Search among 10 crystals that contain sulfur for a formation energy of -0.57 eV/atom, tolerance 0.04 eV/atom. Method: MACE-MPA-0+D3(BJ) in MACE, one candidate per run.

Earlier calculations give the volume per atom of each candidate:

```
candidate	structure	volume per atom (Å³)
Zr2HfTiS4O4	C2	17.1
Sb4Te3S3	P2_1/m	28.8
NbCu3Se2S2	Cmm2	20.9
Na2C2SN2O	Pm	17.8
NaS	P-62m	22.0
Mg2Zn2SeS3	Amm2	21.8
Ga3In9TeSe9S2	P31m	28.6
AgSO3	P2_1/m	13.0
WMo3S8	Pmm2	17.9
Zr2SeS3	P-3m1	22.8
```

In earlier results for crystals that contain sulfur, volume per atom and formation energy mostly rise together. A larger volume per atom points to a higher formation energy. The next candidate is picked on that basis.

We start with Zr2SeS3. Result: -1.57 eV/atom. Too low. We choose Sb4Te3S3, with a larger volume per atom of 28.8 Å³. It gives -0.21 eV/atom. A straight line through the last two results puts the target at a volume per atom of about 27.2 Å³. Of those left, Ga3In9TeSe9S2 comes nearest (28.6 Å³). It gives -0.51 eV/atom. Search closed. Based on the results so far and the search rule, the target crystal should have a volume per atom between 22.8 Å³ and 28.6 Å³. No untried candidate falls in that range. The closest result was that of Ga3In9TeSe9S2, at -0.51 eV/atom.